# Target in-plane stress of Si3N4 (P6_3/m): determination of the biaxial strain in the (0001) plane

Calculations with PBEsol in VASP 6.6.1 determine the biaxial strain in the (0001) plane at which the in-plane stress of Si3N4 (P6_3/m) comes to -5.429 GPa, within 0.600 GPa. Settings other than -1, -0.5, +0.5 and +1 % are not available.

First run: +0.5 %, with 2.734 GPa. The current value is too high. It is known that more stretching needs more tensile stress, so the search moves to -0.5 % and obtains -2.794 GPa. By a straight line through the last two results, the target lies at about -0.98 %. Run at the nearest setting, -1 %: -5.620 GPa. This meets the target within the tolerance, and no further runs are needed.